### The pressure at which Ba4NbInO8 (C2/m) reaches a desired minimum direct gap

We look for the pressure that brings the minimum direct gap of Ba4NbInO8 (C2/m) to 2.935 eV, within 0.007 eV, using PBE calculations in CP2K 2026.2. Before these calculations, r2SCAN relaxes the crystal structures. We can compute the crystal only at 0, 3, 6 and 12 GPa.

Starting at 0 GPa, we get 2.975 eV. No setting lies past the first one, and that first run gives a value that is too high. The search therefore turns to the remaining side and tries 6 GPa, which produces 2.902 eV. A linear estimate places the target around 3.3 GPa. We take the nearest setting, 3 GPa, and obtain 2.934 eV. This result lies close enough to the target of 2.935 eV, and the search ends after three runs.